Finding the strain along [100] under uniaxial stress that gives ZrHfCo4Si4 (C2/m) a chosen mean nearest-neighbour distance

For ZrHfCo4Si4 (C2/m), we look for the strain along [100] under uniaxial stress that gives a mean nearest-neighbour distance of 2.344 Å within 0.001 Å. The mean nearest-neighbour distance is calculated with PBEsol, using GPAW 26.7.0. The available settings are -3, -2, -1 and 0 %. Values between them cannot be run.

Starting at 0 %, the calculation gives 2.350 Å.

At this point the result is too high. It is known that stretching a crystal usually moves its atoms apart. Applying this, the next setting is -1 %, and the run gives 2.345 Å. This is within the tolerance, so the search ends.